At which strain along [11-20] under uniaxial stress does the mean nearest-neighbour distance of W3MoSe5S3 (P3m1) come to 2.4743 Å, within 0.0007 Å? Calculations with GFN1-xTB in tblite 0.8.0 give the answer. Keep in mind that runs exist for -3, -2, -1 and 0 % only.

The first run, at 0 %, gives 2.4797 Å. At this point the result is too high. It is known that stretching a crystal usually moves its atoms apart. The search therefore continues with -2 %, and the value becomes 2.4696 Å. The last two runs, joined by a straight line, point to about -1.1 %. The nearest available setting is -1 %. It gives 2.4745 Å. With this result the target of 2.4743 Å is met, and the search ends.